The aim is a minimum direct gap of 2.44 eV for Si (diamond), within 0.03 eV. The shear strain between [001] and [110] required is searched for with optB88-vdW in SIESTA. Calculations are available for 0, +1.5, +3 and +4.5 % only.

The search is started at +3 %, which gives 2.24 eV. Too low a value is obtained, so a second run is made at 0 % to establish the direction. The result is 2.57 eV.

Linear estimation from the last two results gives about +1.2 %. At +1.5 %, the nearest setting available, 2.44 eV is obtained. This result lies within the tolerance, so no further runs are made.